At which strain along [111] under uniaxial stress does the transverse strain of InSb (zinc blende) reach -0.20 %, within 0.02 %? Runs with r2SCAN in the unnamed plane-wave code answer this. Runs are restricted to -1, -0.5, +0.5 and +1 %, and the search is confined to these settings.

The first run, at -1 %, gives 0.26 %. It is known that a crystal that is stretched in one direction usually shrinks across it. Because the current value is too high, the next run used +0.5 % and obtained -0.10 %. Drawing a straight line through the last two results puts the target near +0.92 %. The run at +1 %, the nearest setting, gives -0.20 %. Since the result is within the tolerance, the search ends.